What biaxial strain in the (0001) plane puts the strain normal to the plane of SrCa2As2 (P-3m1) at 1.355 %? Within 0.300 % is good enough. We try settings one by one with PBEsol in the unnamed code. Runs are possible at -2.4, -1.2, +1.2 and +2.4 %. That's the full list.

The first run is at −2.4 %, and it gives 2.892 %. The last value was too high. We know a crystal that is stretched in a plane usually gets thinner across it. That tells us the side to search. +1.2 % is next, and it gives −1.644 %. Put a straight line through those two points. The target sits at roughly −1.2 %. We run −1.2 %, the nearest setting, and get 1.491 %. That is within the tolerance. We stop here.